Dependence of the mean nearest-neighbour distance of AlInP2 (P-4m2) on biaxial strain in the (001) plane

The question addressed is at which biaxial strain in the (001) plane the mean nearest-neighbour distance of AlInP2 (P-4m2) comes to 2.4666 Å, within 0.0010 Å. It is answered with PW91 calculations in SIESTA 5.4.2. No settings other than -0.8, 0, +0.8 and +1.6 % can be used for runs.

A value of 2.4526 Å results from the initial run at 0 %.

Because stretching a crystal usually moves its atoms apart, and the value so far is too low, the search was moved to +0.8 %. A value of 2.4593 Å was found.

The last two runs, joined by a straight line, point to about +1.67 %. The nearest setting that can be used is +1.6 %, where 2.4660 Å is found.

This is within the tolerance, and the search ends after three runs.